Matching a required maximum zone-centre phonon frequency without LO shift among crystals of space group P6_3/mmc that contain nitrogen

Among 12 crystals of space group P6_3/mmc that contain nitrogen, which one reaches a maximum zone-centre phonon frequency without LO shift of 637 cm⁻¹ within 5 cm⁻¹? PBE calculations in the unnamed plane-wave code test one candidate at a time. The mean nearest-neighbour distance of each candidate is known from earlier calculations and is listed below.

```
candidate  mean nearest-neighbour distance (Å)
VWN2                                    2.1029
NbVN2                                   2.1175
Ti4AlN3                                 2.1855
AlW2N                                   2.3415
TiMo2N3                                 2.1569
ScN                                     2.1509
Zr4AlN3                                 2.3672
GaN                                     1.9195
TiMoN2                                  2.1544
WMoN2                                   2.1773
AlN                                     1.9135
Hf4AlN3                                 2.3389
```

Among crystals of space group P6_3/mmc that contain nitrogen, a larger mean nearest-neighbour distance has mostly gone with a lower maximum zone-centre phonon frequency without LO shift in earlier results, and the search uses this as a guide. The search starts with TiMoN2, which gives 596 cm⁻¹. The value is too low. With a smaller mean nearest-neighbour distance of 2.1175 Å, NbVN2 is next and gives 620 cm⁻¹. By a linear estimate, the target lies at a mean nearest-neighbour distance of about 2.0914 Å. The next candidate is VWN2, nearest at 2.1029 Å, with a result of 638 cm⁻¹. This crystal meets the target of 637 cm⁻¹ within the tolerance and is the one that was looked for.